## The minimum direct gap of Sc4InN5 (R-3m) as a function of biaxial strain in the (0001) plane

For Sc4InN5 (R-3m), we seek the biaxial strain in the (0001) plane giving a minimum direct gap of 1.17 eV, with a tolerance of 0.01 eV, from PBE calculations carried out in VASP 6.6.1. Calculations are available only at -3, -2, -1 and 0 %.

At 0 %, the first calculation yields 1.42 eV. Because the first run, at the end of the range, produced a value above the target, the search continued on the only side left. The run at -1 % gave 1.34 eV. A straight line through the last two runs reaches the target at about -3.1 %. The nearest available setting, -3 %, gives 1.18 eV. The result meets the target of 1.17 eV within the tolerance, ending the search after three runs.